This section describes a search among 13 crystals of two elements for one whose density equals 1.9 g/cm³, within 0.2 g/cm³. Each candidate is calculated individually with MACE-MPA-0+D3(BJ) in MACE.

The table below gives the known mean atomic mass of every candidate.

```
candidate     structure  mean atomic mass (u)
NbP              I4_1md                    62
BeCl2              Ibam                    27
Na2Se      antifluorite                    42
TiO2             P2_1/c                    27
PbF4             I4/mmm                    57
H2O              P4_2nm                     6
InS            P6_3/mmc                    73
SnS2              I-42d                    61
NbCl4              C2/m                    47
SiSe2         CdI2 type                    62
AgBr          rock salt                    94
As2O3            P2_1/c                    40
HgI2           P4_2/nmc                   151
```

Earlier results for crystals of two elements show that those with a higher mean atomic mass mostly have a higher density. This relation is used to guide the choice of candidates.

For As2O3, the first crystal considered, the calculation gives 4.0 g/cm³. As the result is too high, a candidate with a lower mean atomic mass is taken next. For H2O (6 u), the calculation gives 1.5 g/cm³. The value lies below the target. The search therefore moves to BeCl2, whose mean atomic mass of 27 u is higher, and obtains 2.0 g/cm³. The value agrees with the target of 1.9 g/cm³ within the tolerance, so this crystal is the one being looked for.